## A target electron affinity among sheets that contain tellurium

We want a crystal among 12 sheets that contain tellurium whose electron affinity is 4.47 eV to within 0.03 eV. Each candidate is calculated separately with HSEsol in VASP. All structures were taken from an earlier relaxation with PBE+D3(BJ). Known band gaps from earlier calculations, one per candidate:

<table>
<tr><th>candidate</th><th>form</th><th>band gap (eV)</th></tr>
<tr><td>Bi2Te3</td><td>turned 180°, Te over Te</td><td>1.2</td></tr>
<tr><td>BiSbTe3</td><td>2 layers</td><td>0.7</td></tr>
<tr><td>GaTe</td><td>parallel, Te over Te</td><td>1.7</td></tr>
<tr><td>Cr2SiGeTe6</td><td>single layer</td><td>1.1</td></tr>
<tr><td>Sb2TeSe2</td><td>2 layers</td><td>0.7</td></tr>
<tr><td>BiSb3Te6</td><td>2 layers</td><td>0.6</td></tr>
<tr><td>Bi3SbTe6</td><td>2 layers</td><td>0.8</td></tr>
<tr><td>Sb2Te2O</td><td>2 layers</td><td>0.8</td></tr>
<tr><td>Ga4TeSe3</td><td>2 layers</td><td>1.9</td></tr>
<tr><td>BiSbTeSe2</td><td>2 layers</td><td>0.8</td></tr>
<tr><td>CrGeTe3</td><td>2 layers</td><td>0.9</td></tr>
<tr><td>Sb2Te3</td><td>2 layers</td><td>0.8</td></tr>
</table>

Among sheets that contain tellurium, a larger band gap has mostly gone with a smaller electron affinity in earlier results, and the search uses this.

1. The first candidate is Cr2SiGeTe6, with an electron affinity of 4.20 eV.
2. Since the value falls short of the target, we pick Sb2TeSe2, with a smaller band gap of 0.7 eV. Its result is 4.73 eV.
3. A linear estimate from the last two results places the target near a band gap of 0.9 eV. The closest candidate left is CrGeTe3, at 0.9 eV, which yields 4.39 eV.
4. The value is too low. Moving to a smaller band gap, we take Bi3SbTe6, whose band gap is 0.8 eV, and obtain 4.48 eV.

That matches the target of 4.47 eV, and the search among the crystals stops here.